Our aim is a volume per atom of 33.244 Å³ for AlIn3As4 (P-43m), within 0.300 Å³, by choosing the share of As replaced by Sb. We find the right setting through PBEsol calculations done with VASP 6.6.1. Only the following settings can be computed: 0, 25, 50, 75 and 100 %.

At 75 %, the first calculation yields 31.536 Å³.

We are too low so far, but one point alone does not show the direction. A run at 50 % gives 29.922 Å³.

That took us further from the target, so we try 100 % instead, on the other side, and obtain 33.175 Å³.

Since this falls within the tolerance, the search ends after three runs.